At which biaxial strain in the (001) plane does the minimum direct gap of Ga3AlAs4 (Pm) come to 0.562 eV, within 0.010 eV? This is determined with PBEsol in VASP 6.6.1. The accessible settings are limited to -2, -1, 0, +1 and +2 %.

At 0 %, the first run yields 0.622 eV. The value is too high. Since a single run gives no direction, a second run follows at +2 %, giving 0.456 eV. From a straight line through the last two results, the target lies at about +0.7 %. We run at +1 %, the nearest setting available, and obtain 0.557 eV. The target of 0.562 eV is thus met within tolerance, after three runs.

Below, each run is listed in the order in which it was carried out.

\begin{tabular}{lr}
\hline
strain (\%) & minimum direct gap (eV) \\
\hline
0 & 0.622 \\
2 & 0.456 \\
1 & 0.557 \\
\hline
\end{tabular}